The aim is to find, among 8 films that contain yttrium, one with a minimum direct gap of 0.796 eV, within 0.070 eV. Candidates are calculated one after another with PBE in GPAW 26.7.0.

Known values of the mean nearest-neighbour distance, from earlier calculations, are listed for each candidate below.

| candidate | crystal structure | film | mean nearest-neighbour distance (Å) |
|---|---|---|---|
| YScAlN3(100) | C2/m | 9.6 Å | 2.0310 |
| LaYSc2In2N6(110) | – | 10 Å, La at the surface | 2.2359 |
| YPbPSe(110) | P4/mmm | 11.8 Å | 2.8425 |
| YZnAsO(100) | P4/nmm | 5.9 Å | 2.3080 |
| Y2O3(0001) | P-3m1 | 11.8 Å | 2.2788 |
| YInP2(11-20) | R-3m | 8.0 Å | 2.6187 |
| YIn2N3(010) | Immm | 9.7 Å | 2.3337 |
| YAl3N4(010) | Cm | 6.6 Å | 1.8875 |

In films that contain yttrium, as earlier results show, the minimum direct gap mostly falls as the mean nearest-neighbour distance rises: a larger mean nearest-neighbour distance goes with a smaller minimum direct gap. This guides the search.

1. First comes YPbPSe(110), with a minimum direct gap of 0.187 eV.
2. The result is below the target. A crystal with a smaller mean nearest-neighbour distance is next, YInP2(11-20) at 2.6187 Å, and it gives 0.366 eV.
3. The last two results, on a straight line, point to a mean nearest-neighbour distance of about 2.0811 Å. Among those left, YScAlN3(100) is closest with 2.0310 Å. Its result is 0.804 eV.

The result meets the target value 0.796 eV. This crystal is the one sought, found after three runs.